This section determines the pressure at which the lattice parameter a of YSc2GaN4 (Cm) reaches 10.3123 Å, within 0.0100 Å, using PBEsol calculations in VASP 6.6.1. Calculations are available only at the settings 0, 4, 8, 12 and 16 GPa.

A first calculation at 0 GPa yields 10.4715 Å.

Physical reasoning fixes the next step. The present value is too high, and pressure usually shortens the lattice parameters, so the search continues with 4 GPa, giving 10.4060 Å.

A linear estimate from the last two results places the target near 9.7 GPa. The closest setting available, 8 GPa, yields 10.3456 Å.

Following a straight line through the two latest results leads to about 10.2 GPa. The nearest setting, 12 GPa, produces 10.2903 Å.

No available setting meets the target within the tolerance. The target of 10.3123 Å lies between the results for the neighbouring settings 8 GPa and 12 GPa, but neither result is close enough. The nearest is 12 GPa, with 10.2903 Å, and a linear interpolation between the two reaches the target at about 10.4 GPa.